## What strain along [100] under uniaxial stress gives ScInN2 (Pm) the uniaxial stress we want?

The question here is which strain along [100] under uniaxial stress brings the uniaxial stress of ScInN2 (Pm) to 7.6 GPa, within 0.8 GPa. We answer it with PET-OMat-S calculations in UPET 0.3.1. Runs are possible at -3, -1.5, +1.5 and +3 %, and at no other settings.

The first run, at -3 %, gives -8.9 GPa. Physics gives a clear hint here, since more stretching needs more tensile stress. As the value so far is too low, the next step is -1.5 %, which yields -4.3 GPa. A straight line through the last two runs reaches the target at about +2.4 %. The nearest available setting is +3 %, which gives 7.3 GPa. That is within the tolerance, so the search ends here after three runs.